The task is to find the biaxial strain in the (0001) plane at which TiTaWC3 (P3m1) has a volume per atom of 10.42 Å³, to within 0.01 Å³. The answer is sought through PET-MAD-S 1.6 calculations in UPET. Calculations are available at the following settings only: -1.5, -1, -0.5 and 0 %.

Starting at 0 %, one obtains 10.54 Å³. Given that stretching a crystal usually gives it more volume, a value that is too high points towards −0.5 %. The run at that setting gives 10.48 Å³. A linear estimate from the last two results places the target near −1.00 %. The closest setting that can be used is −1 %, which yields 10.43 Å³. The result meets the target within the tolerance, and the search stops here, after three runs.